We have 15 crystals that contain arsenic. We want one with a density of 3.365 g/cm³, give or take 0.100 g/cm³. Each candidate is calculated separately with PET-MAD-S 1.6 in UPET.

The table below lists the mean atomic mass of every candidate. These values are already known.

```json
[
  {"candidate": "Al2SbAs (Pmn2_1)", "mean atomic mass (u)": 63},
  {"candidate": "Zn6As3BrCl2 (P31m)", "mean atomic mass (u)": 64},
  {"candidate": "Ca2Mg4AsN3 (Cm)", "mean atomic mass (u)": 29},
  {"candidate": "CuHgAs (P4/nmm)", "mean atomic mass (u)": 113},
  {"candidate": "Zn3Sn2PbAs5P (I2_12_12_1)", "mean atomic mass (u)": 87},
  {"candidate": "Al5In2AsP6 (Cm)", "mean atomic mass (u)": 45},
  {"candidate": "Al3GaSb2As2 (Pmm2)", "mean atomic mass (u)": 68},
  {"candidate": "Al2Tl2SbAsP2 (Pm)", "mean atomic mass (u)": 90},
  {"candidate": "Al4Bi2AsP (Pm)", "mean atomic mass (u)": 79},
  {"candidate": "ZnAlAsSe (R3m)", "mean atomic mass (u)": 62},
  {"candidate": "Ga3Sb2As (I-4m2)", "mean atomic mass (u)": 88},
  {"candidate": "Al2In3As2P3 (Imm2)", "mean atomic mass (u)": 64},
  {"candidate": "Ga10SbAs2P7 (Pm)", "mean atomic mass (u)": 59},
  {"candidate": "Ga6Sb3AsP2 (Pm)", "mean atomic mass (u)": 77},
  {"candidate": "Cs3Bi2AsF18 (P-3)", "mean atomic mass (u)": 51}
]
```

For crystals that contain arsenic, a higher mean atomic mass mostly goes with a higher density. Earlier results show this. It helps us pick the next candidate.

First we calculate Ga10SbAs2P7. The result is 4.577 g/cm³. The target is lower than this. We move to a crystal with a lower mean atomic mass. That is Al5In2AsP6, at 45 u. The result is 3.337 g/cm³. That is a match. The crystal meets the target of 3.365 g/cm³, and the search ends after two runs.